# Choosing the share of Cl replaced by I for a target lattice parameter b in BaCl2 (Pnma)

We want to know at what share of Cl replaced by I the lattice parameter b of BaCl2 (Pnma) comes to 5.116 Å, give or take 0.030 Å. To find out, we run LDA in the unnamed plane-wave code. The available settings are 0, 12.5, 87.5 and 100 %. Nothing in between can be computed.

At 0 %, our first calculation gives 4.589 Å. The first run used the setting at one end of the range, and its result was too low. That leaves only the settings on one side, so the next run uses 12.5 %, which gives 4.629 Å. We moved in the right direction but are not there yet. The next run, further on at 100 %, gives 5.123 Å. The result lies within the tolerance, which completes the search. Between the runs, an interpolation puts exactly 5.116 Å at roughly 98.8 %.